# Search among crystals of space group R3m for a target effective electron mass

Among 11 crystals of space group R3m, which one has an effective electron mass of 0.219 mₑ, within 0.040 mₑ? PBE calculations in Quantum ESPRESSO 7.5 are run for one candidate at a time. From earlier calculations, the candidates have the following values of minimum direct gap.

```
candidate    minimum direct gap (eV)
MgSn4O5                          0.5
Al3Ga2As2P3                      1.2
KLiTa2O6                         2.7
KBS2                             0.4
MgZn4SeS4                        1.7
AgNO3                            2.2
Y2Sc2InN5                        1.2
CsNbO3                           3.7
Zr2Pt2SiGe                       1.6
Y2ScInN4                         1.5
YAlN2                            2.4
```

Earlier results for crystals of space group R3m show that a larger minimum direct gap mostly goes with a larger effective electron mass. This guides the choice. The first candidate is MgSn4O5. Its effective electron mass is 0.544 mₑ. Above the target. A smaller minimum direct gap is needed, so KBS2 comes next, with 0.4 eV. Its result is 0.195 mₑ. This is the one that was looked for, with the target of 0.219 mₑ met.